Question: which of 13 films that contain tungsten reaches a surface energy of 2.45 J/m², within 0.10 J/m²? I compute candidates one by one using r2SCAN in the unnamed code.

I start from the mean nearest-neighbour distances of the candidates, which earlier calculations provide:

```
candidate	crystal structure	film	mean nearest-neighbour distance (Å)
V3Al2WC2(11-20)	P3m1	4.4 Å	2.1225
TaWMo2(010)	Cmm2	9.1 Å	2.7075
TiAl2W3C2(11-20)	P3m1	7.5 Å	2.2142
TaW6(010)	Fmmm	6.7 Å	2.7047
W2SiC(11-20)	P-6m2	10.4 Å	2.2226
TiWC2(11-20)	P-6m2	7.2 Å	2.0237
WP2(110)	C2/m	8.7 Å	2.3700
TaW(100)	Cmmm	6.4 Å	2.6416
TiWO4(100)	I-4m2	5.8 Å	1.8518
V4W3(001)	I4/mmm	10.6 Å	2.5650
NbWO4(010)	Cmmm	14.1 Å	1.9605
Ir3W(10-11)	P6_3/mmc	9.7 Å	2.6306
WMoN(110)	Imma	4.5 Å	1.9825
```

Earlier results for films that contain tungsten show that those with a larger mean nearest-neighbour distance mostly have a higher surface energy. I use this to guide the choice.

The search begins with TiWO4(100), with a surface energy of 1.40 J/m². Too low. I pick TiAl2W3C2(11-20), with a larger mean nearest-neighbour distance of 2.2142 Å, and get 2.66 J/m². A straight line through the last two results puts the target at a mean nearest-neighbour distance of about 2.1538 Å. Of those left, V3Al2WC2(11-20) comes nearest (2.1225 Å), and it gives 2.78 J/m². The result of V3Al2WC2(11-20) moved away from the target, against the rule of thumb, so the mean nearest-neighbour distance is not all that counts. As the last result is too high, we pick TiWC2(11-20), whose mean nearest-neighbour distance of 2.0237 Å is smaller, and find 2.41 J/m². The result is close enough to 2.45 J/m². I take this crystal as the answer.